Searching among sheets that contain lead for a given ionisation energy

Calculations with LDA, carried out in GPAW for one candidate after another, are used to find which of 13 sheets that contain lead has an ionisation energy of 6.014 eV within 0.090 eV. Relaxation of the crystal structures had been carried out with rev-vdW-DF2 before the present calculations.

As a starting point, the band gap of each candidate is taken from earlier calculations and shown in the table.

| candidate | form | band gap (eV) |
|---|---|---|
| PbSe | 4 layers | 0.780 |
| GePbPBr | 2 layers | 0.518 |
| PbHClO | 2 layers | 2.717 |
| PbBr2 | 3 layers | 2.423 |
| CdPbBr4 | 2 layers | 2.726 |
| BaSn2PbF8 | 2 layers | 3.863 |
| Sn2PbO3 | 2 layers | 1.362 |
| SnPbBr4 | 2 layers | 2.036 |
| PbI2 | 4 layers | 2.160 |
| PbBi2Te4 | single layer | 0.934 |
| PbCl2 | parallel, Cl over a deeper Cl | 2.678 |
| MgPbO2 | 4 layers | 1.928 |
| PbSeO3 | 2 layers | 3.100 |

Previous results for sheets that contain lead indicate that a larger band gap mostly comes with a higher ionisation energy. Candidates are chosen with this in mind.

The first candidate is PbSe, whose ionisation energy comes out at 4.707 eV.

Since the value falls short of the target, the search moves to PbI2, whose band gap of 2.160 eV is larger. Its result is 6.072 eV.

That matches the target of 6.014 eV within the tolerance, so this is the crystal that was looked for.